We are looking among 11 films with (110) faces for one with an ionisation energy of 5.0 eV, to within 0.1 eV. Each candidate is calculated separately with r2SCAN in GPAW 26.7.0.

The table below lists the mean nearest-neighbour distance of each candidate, taken from earlier calculations.

```json
[
  {"candidate": "CuBr(110)", "crystal structure": "zinc blende", "film": "8.1 Å", "mean nearest-neighbour distance (Å)": 2.389},
  {"candidate": "AlAs(110)", "crystal structure": "zinc blende", "film": "8.0 Å", "mean nearest-neighbour distance (Å)": 2.431},
  {"candidate": "AlN(110)", "crystal structure": "zinc blende", "film": "6.2 Å", "mean nearest-neighbour distance (Å)": 1.821},
  {"candidate": "SrTe(110)", "crystal structure": "rock salt", "film": "11.9 Å", "mean nearest-neighbour distance (Å)": 3.285},
  {"candidate": "SrCaTe2(110)", "crystal structure": "P4/mmm", "film": "9.7 Å", "mean nearest-neighbour distance (Å)": 3.221},
  {"candidate": "SrC2(110)", "crystal structure": "I4/mmm", "film": "5.8 Å", "mean nearest-neighbour distance (Å)": 1.763},
  {"candidate": "GaCuS2(110)", "crystal structure": "I-42d", "film": "5.6 Å", "mean nearest-neighbour distance (Å)": 2.240},
  {"candidate": "Li2S(110)", "crystal structure": "antifluorite", "film": "6.0 Å", "mean nearest-neighbour distance (Å)": 2.410},
  {"candidate": "CaSe(110)", "crystal structure": "rock salt", "film": "10.4 Å", "mean nearest-neighbour distance (Å)": 2.901},
  {"candidate": "LiCl(110)", "crystal structure": "rock salt", "film": "7.2 Å", "mean nearest-neighbour distance (Å)": 2.392},
  {"candidate": "CdGeP2(110)", "crystal structure": "I-42d", "film": "8.1 Å", "mean nearest-neighbour distance (Å)": 2.355}
]
```

Earlier results tell us that for films with (110) faces, the ionisation energy is mostly lower when the mean nearest-neighbour distance is larger. That guides the choice here.

We begin with LiCl(110) and obtain 7.1 eV.

That is too high, so next we take a crystal with a larger mean nearest-neighbour distance: SrTe(110), whose mean nearest-neighbour distance is 3.285 Å. It gives 4.2 eV.

A straight line through the last two results puts the target at a mean nearest-neighbour distance of about 3.039 Å. Of the candidates left, CaSe(110) comes nearest (2.901 Å), and it gives 4.5 eV.

Below target, so we go to AlAs(110), whose mean nearest-neighbour distance is smaller at 2.431 Å. Result: 5.7 eV.

This search ended without a match. Going by the results so far and the rule that guided the search, the crystal we want should have a mean nearest-neighbour distance between 2.431 Å and 2.901 Å, but none of the candidates we have not yet tried falls in that range. The closest we came was CaSe(110), at 4.5 eV.